# Selecting among sheets that contain chlorine by electron affinity

The search looks among 10 sheets that contain chlorine for one with an electron affinity of 6.45 eV, within 0.02 eV. Candidates are calculated one by one with r2SCAN+rVV10 in the unnamed code. The table lists the band gap of each candidate from earlier calculations.

| candidate | form | band gap (eV) |
|---|---|---|
| CrClO | 2 layers | 1.600 |
| CdNiCl4 | single layer | 2.583 |
| CrCl3 | 2 layers | 2.508 |
| MgNiCl4 | single layer | 2.557 |
| MnCl3 | 2 layers | 0.516 |
| CoCl2 | 2 layers | 1.521 |
| MnNiCl4 | single layer | 1.599 |
| NiCl2 | single layer | 2.339 |
| MgCl2 | single layer | 7.027 |
| NiHgCl4 | single layer | 2.434 |

For sheets that contain chlorine, earlier results link the band gap to the electron affinity: where the band gap is larger, the electron affinity is mostly smaller. The choice of candidates follows this.

For CrClO, the first candidate, the electron affinity comes out as 4.81 eV. Since the value is below the target, MnCl3 is chosen for its smaller band gap of 0.516 eV. Its result is 6.46 eV. This is the crystal that was looked for, and the search ends.